Target: defect formation energy = 3.79 eV ± 0.09 eV. Candidates: 13 titanium vacancies in crystals that contain germanium. Method: PET-OMat-S in UPET, one candidate per run. The table lists the outward shift of the neighbours of each candidate as obtained in earlier calculations.

```
candidate    crystal structure                                                                               defect  mean outward shift of neighbours (Å)
ZrTi3Si3Ge                  Pm                                           Ti vacancy (site 1 of 3), cell of 31 atoms                                -0.057
Ti4Si3Ge                  P2/m                                           Ti vacancy (site 2 of 2), cell of 31 atoms                                -0.073
Ti5Ge3N               P6_3/mcm                                           Ti vacancy (8-fold site), cell of 35 atoms                                -0.085
Ti10Si3Ge3               P-62m                                           Ti vacancy (5-fold site), cell of 31 atoms                                -0.045
Ti2SiGe                   Pmmm  Ti vacancy (site 2 of 2), −1.2% biaxial strain in the (100) plane, cell of 31 atoms                                -0.073
TiVGe4                    F222                                                         Ti vacancy, cell of 35 atoms                                -0.055
HfTiSi3Ge                   Cm                                           Ti vacancy (site 2 of 2), cell of 23 atoms                                -0.070
TiPdGe                   P-62m                                                         Ti vacancy, cell of 26 atoms                                 0.003
ZrTiSiGe                    Pm                                           Ti vacancy (site 4 of 4), cell of 31 atoms                                -0.061
Mg2TiGeO6                   R3                                                         Ti vacancy, cell of 39 atoms                                 0.230
Ti4Pt4SiGe3               Amm2                                           Ti vacancy (site 1 of 3), cell of 23 atoms                                 0.011
Ti8Si7Ge                  Pmmm                                           Ti vacancy (site 2 of 4), cell of 31 atoms                                -0.046
Zr3Ti3SiGe2              P-62m                                                         Ti vacancy, cell of 26 atoms                                -0.019
```

For titanium vacancies in crystals that contain germanium, earlier results indicate that the defect formation energy is mostly higher where the outward shift of the neighbours is larger. The search uses this as a guide.

Run 1: the Ti vacancy in Ti5Ge3N, 1.95 eV. The value is below the target, which calls for a larger outward shift of the neighbours. The Ti vacancy in Ti10Si3Ge3, at -0.045 Å, gives 3.09 eV. A linear estimate gives about -0.020 Å for the outward shift of the neighbours required. Among the candidates not yet calculated, the Ti vacancy in Zr3Ti3SiGe2 is closest at -0.019 Å. Its result is 2.63 eV. Deviation: the result for the Ti vacancy in Zr3Ti3SiGe2 lies further from the target, although its outward shift of the neighbours suggested otherwise. The outward shift of the neighbours is not decisive by itself. The search is continued. Since the value lies below the target, the Ti vacancy in Ti4Pt4SiGe3 is chosen for its larger outward shift of the neighbours of 0.011 Å. It yields 3.80 eV. With this result the crystal matches the target of 3.79 eV within the tolerance, and the search stops.